The task is to determine the biaxial strain in the (10-10) plane that brings the volume per atom of CsVBr3 (P6_3/mmc) to 31.361 Å³ ± 0.100 Å³, by calculations with PBEsol in the unnamed code. Only the settings 0, +1.5, +3 and +4.5 % can be computed.

The search begins at 0 %, which gives 30.726 Å³. The current result is too low, and stretching a crystal usually gives it more volume. This points to +3 % as the next setting. The run there gives 32.087 Å³. By a linear estimate from the two most recent runs, the target lies at about +1.4 %. At +1.5 %, the nearest available setting, the result is 31.401 Å³. This is within the tolerance, and the search ends.

The runs described above are listed below in the order in which they were made.

\begin{tabular}{lr}
\hline
strain (\%) & volume per atom (Å³) \\
\hline
0 & 30.726 \\
3 & 32.087 \\
1.5 & 31.401 \\
\hline
\end{tabular}